## Searching crystals of space group R-3c for a given band gap

Question: which of 10 crystals of space group R-3c has a band gap of 6.169 eV, within 0.200 eV? The band gap is calculated with PBE+D3(BJ) in CP2K 2026.2, one candidate at a time. Known volumes per atom of the candidates, from earlier calculations:

| candidate | volume per atom (Å³) |
|---|---|
| LiBiO3 | 12.30 |
| Al2O3 | 8.60 |
| KBiO3 | 15.35 |
| ZnCO3 | 9.63 |
| CaCO3 | 12.39 |
| CuBiO3 | 13.55 |
| LuBO3 | 11.41 |
| LaAlO3 | 10.96 |
| TeO3 | 12.29 |
| In2O3 | 13.22 |

Since earlier results for crystals of space group R-3c mostly pair a larger volume per atom with a smaller band gap, the search is guided by the volume per atom.

Starting with CuBiO3, the calculation gives 0.000 eV.

The value falls short of the target, so the choice moves to a smaller volume per atom. Al2O3 (8.60 Å³) gives 6.042 eV.

This crystal meets the target 6.169 eV, and the search ends.